Locating the pressure at which Cd3Cu3P4 (P-42m) reaches a target volume per atom

The question is which pressure brings the volume per atom of Cd3Cu3P4 (P-42m) to 17.996 Å³, within 0.070 Å³. Calculations with PET-OMAD-S in UPET answer it. Runs are available only at 0, 2, 4, 6 and 8 GPa.

At 0 GPa the result is 18.767 Å³. The result so far is too high, and pressure lowers the volume per atom. This points to 2 GPa, which gives 18.333 Å³.

By a linear estimate the target lies at about 3.6 GPa. The next run is at the nearest available setting, 4 GPa: 17.951 Å³. This meets the target of 17.996 Å³ within tolerance, so no further runs are needed.